At which share of N replaced by As does the mean nearest-neighbour distance of InN (zinc blende) reach 2.321 Å, within 0.020 Å? Calculations with PBEsol in GPAW can answer this. Runs were possible at a fixed set of settings only. These were 0, 25, 50, 75 and 100 %.

The search begins at 0 %, with a result of 2.156 Å. A value that is too low at an end of the range leaves just one direction to go. So the search moves to 25 %. This run gives 2.247 Å. Draw a straight line through the last two points. It reaches the target near 45 %. At 50 %, the nearest option, the result is 2.320 Å. The target is reached, and the search ends after three runs.